We search 16 silver-doped crystals that contain platinum for a change in volume per atom of 1.742 %, within 0.070 %, calculating one candidate at a time with EAM in LAMMPS. The table lists the distance to the site's neighbours of every candidate, taken from earlier calculations.

\begin{tabular}{lrrr}
\hline
candidate & crystal structure & defect & mean distance to neighbours (Å) \\
\hline
CuPt & R-3m & Ag-doped, cell of 32 atoms & 2.655 \\
TiPt & Pmma & Ag-doped, cell of 32 atoms & 2.866 \\
AlPt & P2\_13 & Ag-doped, cell of 32 atoms & 2.689 \\
PtMo3 & Pm-3n & Ag-doped, cell of 32 atoms & 2.835 \\
Ti2PdPt9 & P4/mmm & Ag-doped, cell of 24 atoms & 2.807 \\
MgPd2Pt5 & I4/mmm & Ag-doped, cell of 32 atoms & 2.769 \\
CuPt7 & Fm-3m & Ag-doped, cell of 32 atoms & 2.790 \\
FeCoNiPt & Pmmm & Ag-doped, cell of 32 atoms & 2.639 \\
TiPt3 & Cu3Au type & Ag-doped, cell of 32 atoms & 2.816 \\
FePt3 & P4/mmm & Ag-doped, cell of 32 atoms & 2.720 \\
AuPt3 & Cmmm & Ag-doped, cell of 32 atoms & 2.797 \\
FeNi6Pt & Fm-3m & Ag-doped, cell of 32 atoms & 2.550 \\
Al4CuPt & P4/mmm & Ag-doped, cell of 24 atoms & 2.642 \\
Pt & fcc & Ag-doped, cell of 27 atoms & 2.785 \\
Al2Pt & I4/mmm & Ag-doped, +1\% biaxial strain in the (001) plane, cell of 24 atoms & 2.615 \\
Fe6PdPt & P4/mmm & Ag-doped, cell of 32 atoms & 2.648 \\
\hline
\end{tabular}

The choice follows a trend seen in earlier results for silver-doped crystals that contain platinum. Those with a larger distance to the site's neighbours mostly have a smaller change in volume per atom. We begin the search with Ag-doped AuPt3 and obtain -0.383 %. Since the value lies below the target, we move to a smaller distance to the site's neighbours and take Ag-doped FeNi6Pt, at 2.550 Å. It yields 1.791 %. This crystal meets the requirement, and we end the search.